Goal: among 11 crystals that contain aluminium, one with a mean nearest-neighbour distance of 2.479 Å, within 0.030 Å. Candidates run one by one with r2SCAN in VASP 6.6.1. Candidates and their known mean atomic mass:

| candidate | structure | mean atomic mass (u) |
|---|---|---|
| AlGaCdSe4 | I-4 | 75.00 |
| AlIn7P8 | P-42m | 67.41 |
| Ti2Ta2AlRu5 | Amm2 | 99.00 |
| TaAlSiC | R3m | 62.01 |
| Zr8Al4CN3 | P-3m1 | 55.73 |
| AlIn2Sb3 | C222_1 | 103.65 |
| AlIn3 | I4/mmm | 92.86 |
| AlAgMo2O8 | P2/c | 37.90 |
| LaTiAlSnO6 | F-43m | 42.85 |
| Al3GaP4 | Pmm2 | 34.32 |
| AlN | zinc blende | 20.49 |

In earlier results for crystals that contain aluminium, the mean nearest-neighbour distance is mostly larger when the mean atomic mass is higher. This is used to pick candidates.

First candidate: AlN, mean nearest-neighbour distance 1.891 Å. That is too low, so the next candidate has a higher mean atomic mass: TaAlSiC, with 62.01 u. It gives 2.244 Å. By a straight line through the last two points, the target lies near 89.65 u in mean atomic mass. AlIn3 (92.86 u) is nearest and gives 3.183 Å. The last two results, joined by a straight line, reach the target at a mean atomic mass of approximately 69.73 u. The next candidate is therefore AlIn7P8 (67.41 u), giving 2.499 Å. That meets the target. The search ends with this crystal after four runs.